## Biaxial strain in the (001) plane as a control on the density of CuAu2Sn3 (C2/m)

Using PET-MAD-S 1.6 in UPET, we look for the biaxial strain in the (001) plane that brings the density of CuAu2Sn3 (C2/m) to 10.46 g/cm³, allowing a tolerance of 0.01 g/cm³. Calculations are available only at the following settings: 0, +0.5, +1 and +1.5 %.

We begin at +1.5 %, where the calculation yields 10.33 g/cm³.
The current value is too low, and the physics offers a clear guide here: stretching a crystal usually lowers its density. Following this, the search turns to +0.5 %, where the value is 10.42 g/cm³.
A linear estimate from the last two results places the target near +0.06 %. We therefore run at 0 %, the closest available setting, and obtain 10.46 g/cm³.
With the result now inside the tolerance, the search ends. It required three runs in all.